## Finding a crystal with a given effective electron mass among crystals of four elements

This page records a search among 10 crystals of four elements for an effective electron mass of 0.416 mₑ, with a tolerance of 0.020 mₑ. Each candidate is calculated in turn with PBEsol in the unnamed code. The table below lists the minimum direct gap for each candidate, taken from earlier calculations.

| candidate | minimum direct gap (eV) |
|---|---|
| AlGaInAs3 (C222_1) | 0.5 |
| GaInCu2O4 (P-3m1) | 1.0 |
| LiIn2AgS4 (I-4) | 1.2 |
| Li2ScGaO4 (C2/m) | 3.9 |
| ZnCd3HgS5 (Cm) | 0.7 |
| YAl2InN4 (I-4m2) | 1.1 |
| LiGaSnS4 (I-4) | 2.2 |
| La2LuYO6 (Pm) | 4.1 |
| Ca2LaTaO6 (Pmm2) | 2.6 |
| Mg2GaAgTe4 (I-42m) | 1.2 |

For crystals of four elements, previous results suggest that the effective electron mass is usually larger when the minimum direct gap is larger. This steers the search. The first candidate is YAl2InN4, and its effective electron mass comes out as 0.163 mₑ. Too low, then, so we look for a larger minimum direct gap and pick LiGaSnS4 (2.2 eV). The result is 0.350 mₑ. The linear estimate from the last two results is a minimum direct gap of about 2.6 eV. The closest remaining candidate is Ca2LaTaO6, at 2.6 eV, which gives 0.593 mₑ. Outcome: no match. The minimum direct gap being sought should lie between 2.2 eV and 2.6 eV, judging by the results and the rule behind the search, yet no untried candidate has a minimum direct gap in that interval. The best we managed was 0.350 mₑ, for LiGaSnS4.